Question: at what biaxial strain in the (11-20) plane is the mean nearest-neighbour distance of CdSe (wurtzite) equal to 2.6422 Å, within 0.0010 Å? Method: PET-OMAD-S calculations with UPET. The choice is limited to -1.6, -0.8, 0, +0.8 and +1.6 %, the only settings at which runs can be made.

The first run, at -0.8 %, gives 2.6257 Å.

Because stretching a crystal usually moves its atoms apart, a value that is too low points to +0.8 %. That run gives 2.6376 Å.

A linear estimate from the last two runs points to about +1.42 %, so we run at +1.6 %, the closest setting, and get 2.6427 Å.

That meets the target: +1.6 % gives 2.6427 Å, after three runs.